# Setting the density of Si3Ge2SnN8 (Pm) by varying the pressure

We search for the pressure at which the density of Si3Ge2SnN8 (Pm) equals 4.867 g/cm³ within 0.020 g/cm³, using PBEsol in the unnamed code. Runs can only be done at 0, 5, 10 and 15 GPa. Nothing in between is available.

The first run, at 0 GPa, gives 4.562 g/cm³. So far the result is too low. It is known that pressure raises the density. This points to 10 GPa as the next setting, and it gives 4.863 g/cm³. This lies within the tolerance, and the search ends.